## Screening crystals that contain nitrogen for a target density

The density of 14 crystals that contain nitrogen is calculated one by one with vdW-DF3-opt2 (Quantum ESPRESSO) until one reaches 12.3 g/cm³ within 0.2 g/cm³. Mean atomic mass of each candidate, already known:

```
candidate	structure	mean atomic mass (u)
Zr4CN3	Cmmm	52.37
AlBN2	P3m1	16.45
BN	P6_3/mmc	12.41
H4CN2O	P2_12_12	7.51
GaN	wurtzite	41.87
W2N3	P6_3/mmc	81.94
BN	zinc blende	12.41
Al3B3SbP2N3	P31m	28.26
AlBSbN	P3m1	43.39
BN	Fmm2	12.41
ScBN2	P3m1	20.95
GaN	P4_2/mnm	41.87
AlN	P4_2/mnm	20.49
LaN	rock salt	76.46
```

Guide for the search: in earlier results for crystals that contain nitrogen, density mostly rises with mean atomic mass, a higher mean atomic mass going with a higher density.

Run 1, H4CN2O: density 1.5 g/cm³. This is too low, so the next candidate has a higher mean atomic mass: W2N3, with 81.94 u. It gives 12.2 g/cm³. Result for W2N3: 12.2 g/cm³. Within tolerance. Search ends.